Screening crystals of four elements for a target elastic constant C13

Among 14 crystals of four elements, I look for one whose elastic constant C13 is 56 GPa within 3 GPa. Each candidate gets its own MACE-MPA-0 calculation in MACE. For each candidate, the volume per atom from earlier calculations is:

\begin{tabular}{lrr}
\hline
candidate & structure & volume per atom (Å³) \\
\hline
GaCd2AgS4 & I-42m & 24.3 \\
HfTaAlC & P-6m2 & 15.4 \\
ZrHfW2N4 & P-6m2 & 11.0 \\
Ba2CaHf3O9 & P4/mmm & 14.5 \\
AlAgSeS & R3m & 24.2 \\
NaLaSn2O6 & P4/mmm & 13.6 \\
CuGeAsSe & R3m & 22.4 \\
Ti2Pt2SiGe & R3m & 17.5 \\
Ca2ZrTiO6 & P4/mmm & 13.1 \\
YSc2Al2N5 & R3m & 10.9 \\
MgAg2SiSe4 & I-4 & 25.9 \\
ZnCu2SiO4 & P-3m1 & 10.9 \\
EuZn2SeC & P3m1 & 17.9 \\
AlFeBi2O6 & P4/mmm & 11.5 \\
\hline
\end{tabular}

For crystals of four elements, earlier results link a larger volume per atom to a lower value of elastic constant C13 in most cases. I pick candidates with this in mind.

1. First I calculate ZrHfW2N4 and get 146 GPa.
2. Too high, so I move to a larger volume per atom and pick MgAg2SiSe4 (25.9 Å³). The result is 40 GPa.
3. The straight line through the last two results crosses the target at a volume per atom near 23.7 Å³. The nearest candidate still open is AlAgSeS, with 24.2 Å³, and its result is 38 GPa.
4. With AlAgSeS the result went the wrong way, which shows that the volume per atom is not the only factor. I carry on. With the result too low, the search moved to a smaller volume per atom: CuGeAsSe (22.4 Å³), which gave 34 GPa.
5. The rule of thumb fails for CuGeAsSe: its result is further from the target. So the volume per atom does not settle it, and I keep searching. To bring the result up, EuZn2SeC was tried, having a smaller volume per atom of 17.9 Å³. It gives 56 GPa.

So the answer is EuZn2SeC, with 56 GPa, reached after five runs.